For Bi3Sb (Cm), the task is to find the strain along [100] under uniaxial stress at which the volume per atom equals 37.59 Å³ to within 0.02 Å³. The runs below are optB88-vdW calculations done in CP2K. Keep in mind that the settings are fixed in advance. Only 0, +0.75, +1.5 and +2.25 % can be used.

As a starting point, we take 0 %. The result is 37.12 Å³.

We know that stretching a crystal usually gives it more volume. With the current value too low, this points to +1.5 % as the next setting, which gives 37.45 Å³.

From the last two runs, a linear estimate gives about +2.14 %. The run at +2.25 %, the nearest setting available, yields 37.60 Å³.

With this result close enough to 37.59 Å³, the search ends after three runs.